Sought: the pressure at which the minimum optical phonon frequency of KMgF3 (cubic perovskite) reaches 185.42 cm⁻¹, within 2.00 cm⁻¹. This is answered by calculations with PBEsol in VASP 6.6.1. The available settings are limited to 0, 3, 6 and 9 GPa.

The search begins at 0 GPa, which gives 147.51 cm⁻¹.

An extreme setting was used first and produced a result below the target. Only one side of the range is left to search. 3 GPa gave 162.28 cm⁻¹.

A straight line through the two latest results meets the target at about 7.7 GPa. The setting 9 GPa is taken as nearest and gives 186.74 cm⁻¹.

This result lies within the tolerance, so no further runs are needed. Total: three runs.